For SnP (rock salt), the question is which thickness of a film with (001) faces brings the work function to 4.55 eV within 0.02 eV. Calculations with PBE in VASP were used to find out. For this part of the report, the only settings that could be modelled were 5.6, 11.2, 16.8 and 22.4 Å.

The first run, at 22.4 Å, gives 4.25 eV.

The first run used the setting at one end of the available range, and the value it gave was too low. This meant that only the settings on one side of it were left to try, so the next run used 16.8 Å, which gave 4.33 eV.

The value moved towards the target without reaching it, so 11.2 Å was tried next and gives 4.48 eV.

Since the last step did not go far enough, the next run was at 5.6 Å, further on. The result is 4.56 eV.

As this falls within the tolerance, no further runs were needed.